At which isotropic strain does the volume per atom of Ba (bcc) come to 63.0 Å³, within 0.2 Å³? We answer this with PBE calculations in the unnamed code. Calculations are available only at -2.5, -2, -1.5, -1, -0.5, 0, +0.5, +1, +1.5 and +3 %.

The calculation at 0 %, the starting point, gives 63.4 Å³. The value so far is too high. Since a stretched lattice has more volume per atom, the next run used -1 %, which gave 61.5 Å³. The runs at -1 % and 0 % enclose the target. We therefore choose -0.5 %, between them, which gives 62.5 Å³. Although 63.0 Å³ falls between the results for the adjacent settings -0.5 % and 0 %, neither lies within the tolerance. The closest result is 63.4 Å³, from 0 %. A linear estimate between the two places the target at about -0.22 %.